The search looks for the pressure that brings the lattice parameter c of Y3GaN4 (P3m1) to 10.27 Å within 0.08 Å, using PBE calculations in VASP 6.6.1. Only the settings 0, 4, 8 and 16 GPa are available for runs.

The first run, at 16 GPa, gives 9.26 Å. The current value is too low. Since pressure usually shortens the lattice parameters, the next run uses 8 GPa, which gives 9.72 Å. The last two runs give a linear estimate of about -1.6 GPa, so the next run is at 0 GPa, the nearest available setting. It gives 10.83 Å. Drawing a straight line through the last two runs puts the target at about 4.0 GPa. The run at 4 GPa, nearest to it, gives 10.30 Å. With this result inside the tolerance, the search for 10.27 Å is complete.